To find which of 14 crystals of space group Pm reaches an effective hole mass of 0.737 mₑ within 0.060 mₑ, candidates are calculated in turn with PBEsol in the unnamed code.

Earlier calculations provide the minimum direct gap for every candidate. These values are collected in the following table.

```json
[
  {"candidate": "Ag2SeC2SN2", "minimum direct gap (eV)": 2.274},
  {"candidate": "Cd4TeSe2S", "minimum direct gap (eV)": 0.353},
  {"candidate": "ZrSi3Ge2N8", "minimum direct gap (eV)": 2.545},
  {"candidate": "Au2SeC2SN2", "minimum direct gap (eV)": 2.243},
  {"candidate": "Li4Cd2GeSnS8", "minimum direct gap (eV)": 2.067},
  {"candidate": "Al3Ga2InSb6", "minimum direct gap (eV)": 0.467},
  {"candidate": "ZrSi2GeO8", "minimum direct gap (eV)": 1.544},
  {"candidate": "Cu2SeC2SN2", "minimum direct gap (eV)": 2.056},
  {"candidate": "Mg2ZnCdO4", "minimum direct gap (eV)": 1.175},
  {"candidate": "Si4GePbN8", "minimum direct gap (eV)": 1.643},
  {"candidate": "Al3GaSb2AsP", "minimum direct gap (eV)": 0.747},
  {"candidate": "Zr2HfSiO8", "minimum direct gap (eV)": 2.763},
  {"candidate": "Y3AlN4", "minimum direct gap (eV)": 1.732},
  {"candidate": "TiSi2Ge3N8", "minimum direct gap (eV)": 2.311}
]
```

The search is guided by a trend seen in earlier results for crystals of space group Pm, where a larger minimum direct gap mostly comes with a larger effective hole mass.

The search starts with Au2SeC2SN2. Its calculated effective hole mass is 0.935 mₑ. As the result exceeds the target, we turn to a crystal with a smaller minimum direct gap, namely Cu2SeC2SN2 (2.056 eV), which yields 0.545 mₑ. A straight line through the last two results puts the target at a minimum direct gap of about 2.148 eV. Of the candidates left, Li4Cd2GeSnS8 (2.067 eV) comes nearest, and it gave 0.753 mₑ. Its result matches the target of 0.737 mₑ within the tolerance, so the search stops after three runs with this crystal.